We determine the biaxial strain in the (001) plane at which the minimum direct gap of Ge4TeSe2S (Pm) reaches 0.77 eV within 0.01 eV, using rev-vdW-DF2 calculations in Quantum ESPRESSO 7.5. Calculations are available only at the following settings: -2, -1, 0, +1 and +2 %.

At 0 %, the initial calculation yields 0.72 eV. This is below the target. A second run at -2 % establishes the direction and gives 0.63 eV. A straight line through the last two runs reaches the target at about +1.1 %. The nearest available setting, +1 %, gives 0.74 eV. From a straight line through the last two runs, the target lies at about +1.8 %. The run at +2 %, the closest available setting, gives 0.77 eV. This meets the target of 0.77 eV within tolerance, and the search stops.